# Band gap of crystals of space group P4/mmm and selection of a candidate

For 12 crystals of space group P4/mmm, the task is to find one whose band gap equals 0.80 eV within 0.10 eV, by calculating the band gap of single candidates in SIESTA 5.4.2 with PW91. All structures were relaxed beforehand with r2SCAN, and these geometries were kept for the present calculations.

The table below lists the candidates together with their mean atomic mass, which is available beforehand.

```
candidate   mean atomic mass (u)
Ba3ZrNb2O9                 55.53
Ba3ZrSn2O9                 58.98
Ba3ZrHf2O9                 66.95
La2MgSiO6                  42.62
Ba2ZrTiO6                  50.97
La2MgTiO6                  44.60
Ba3HfNb2O9                 61.35
Ba2HfTiO6                  59.70
Ba2TiSnO6                  53.72
ZrHfC2                     73.43
La2MgGeO6                  47.07
BaSn2PbO6                  67.79
```

The choice of candidates is guided by earlier results for crystals of space group P4/mmm, in which a higher mean atomic mass mostly goes with a smaller band gap.

The search begins with ZrHfC2, giving 0.00 eV. To bring the value up, the next pick had a lower mean atomic mass. It was BaSn2PbO6, whose mean atomic mass was 67.79 u, and the result was 0.84 eV. With this result inside the tolerance, the search among the crystals was concluded after two runs.